Using PET-OMat-S in UPET 0.3.1, I look for the strain along [100] under uniaxial stress at which MnFe14Co (Cmmm) reaches a uniaxial stress of 0.857 GPa, within 0.200 GPa. The settings I can compute are limited to -1, -0.5, +0.5 and +1 %.

I start at −1 % and obtain −1.691 GPa. Result so far: too low. It is known that more stretching needs more tensile stress, which points to +0.5 %. That run gives 0.776 GPa. This meets the target within the tolerance, which ends the search after two runs.